Which biaxial strain in the (0001) plane gives TaWS4 (P-6m2) a density of 7.29 g/cm³, within 0.03 g/cm³? Each run is a PBE+D3(BJ) calculation in VASP 6.6.1. The available settings are -2, -1, 0, +1 and +2 %, and no runs can be made at other values.

The first run, at 0 %, gives 7.54 g/cm³. Current value: too high. It is known that stretching a crystal usually lowers its density. This points to +2 % as the next setting, and it gives 7.28 g/cm³.

That is near enough to 7.29 g/cm³, so the search ends after two runs. An interpolation between runs gives about +1.92 % for exactly 7.29 g/cm³.